Using LDA as run in VASP, calculations are performed for Fe2Si (P-3m1) at several values of the biaxial strain in the (0001) plane until its density lies within 0.008 g/cm³ of 7.606 g/cm³. Only the settings -0.5, 0, +0.5 and +1 % are available for the runs.

Starting at −0.5 %, the calculation returns 7.656 g/cm³. So far the value is too high. Since stretching a crystal usually lowers its density, the next setting should lie on the side that corrects this, and +0.5 % was chosen. It gave 7.554 g/cm³.

A straight line through the last two results reaches the target at about −0.01 %. The nearest available setting is 0 %, which gives 7.605 g/cm³. The value now agrees with the target of 7.606 g/cm³ within the tolerance, and the search is complete after three runs.